Finding the share of In replaced by B at which InP (zinc blende) reaches a target mean nearest-neighbour distance

This section determines which share of In replaced by B brings the mean nearest-neighbour distance of InP (zinc blende) to 2.2443 Å within 0.0300 Å, using rSCAN in VASP 6.6.1. Calculations are available only at 0, 25, 50, 75 and 100 %.

Beginning at 50 %, the calculation returns 2.1789 Å. A value below the target after one run leaves the direction open, so the next run is placed at 0 %. The result is 2.5540 Å. The runs at 0 % and 50 % fall on either side of the target. A run at 25 %, between the two, gives 2.2422 Å. With this result inside the tolerance, the search is complete.